Using PBEsol in the unnamed code, I searched for the biaxial strain in the (111) plane at which CuBC4N4 (P-43m) has a maximum zone-centre phonon frequency without LO shift of 2261.9 cm⁻¹, within 1.0 cm⁻¹. Runs were only possible at -2.4, -1.2, 0, +1.2 and +2.4 %, so the answer is limited to those points.

I began at 0 % and got 2265.9 cm⁻¹.

To see which way to go from a value that is too high, a second run at +2.4 % is needed. It gives 2255.7 cm⁻¹.

The last two results, joined by a straight line, hit the target at roughly +0.9 %. So next is +1.2 %, giving 2261.8 cm⁻¹.

With that, the target is met within tolerance and no further runs are needed.